Calculations with MACE-MPA-0+D3(BJ) in MACE 0.3.16 are used to find out at which biaxial strain in its plane the mean nearest-neighbour distance of BiSbTe2S (single layer) equals 2.971 Å, within 0.001 Å. Only the following settings are available for runs: 0, +1.5, +3 and +4.5 %.

We begin at +1.5 % and obtain 2.979 Å.

At this stage the value is too high. Physics helps with the next step: stretching a crystal usually moves its atoms apart. We therefore choose 0 %, which gives 2.970 Å. This result is close enough to the target of 2.971 Å, and we stop here after two runs.